Finding the pressure that sets the volume per atom of ZnCdO2 (P3m1)

For ZnCdO2 (P3m1) we seek the pressure that brings its volume per atom to 13.5 Å³, allowing a tolerance of 0.1 Å³. The calculations are run with AM05 in SIESTA 5.4.2. Runs are available at 0, 5, 10 and 20 GPa only, so the answer must be sought among these settings.

We begin at 20 GPa and obtain 12.3 Å³.

Our value is too low at this stage. Since pressure lowers the volume per atom, the next setting to try is 5 GPa, and it gives 13.5 Å³.

This is within the tolerance, so the search stops here.